## Adjusting the biaxial strain in the (001) plane to set the effective electron mass of HfO2 (P2_1/c)

We seek the biaxial strain in the (001) plane at which HfO2 (P2_1/c) has an effective electron mass of 1.21 mₑ, to within 0.01 mₑ, and determine it with PBEsol calculations in VASP. Calculations are available only at the following settings: -1.2, 0, +1.2 and +2.4 %.

We begin at 0 % and obtain 1.26 mₑ. Since the value is too high and a single run gives no direction, a further run follows at +1.2 %. It gives 1.31 mₑ. Drawing a straight line through the last two results, we expect the target at about -1.2 %. The closest setting we can use is -1.2 %. It gives 1.21 mₑ. With 1.21 mₑ at -1.2 % the target is met, and the search ends after three runs.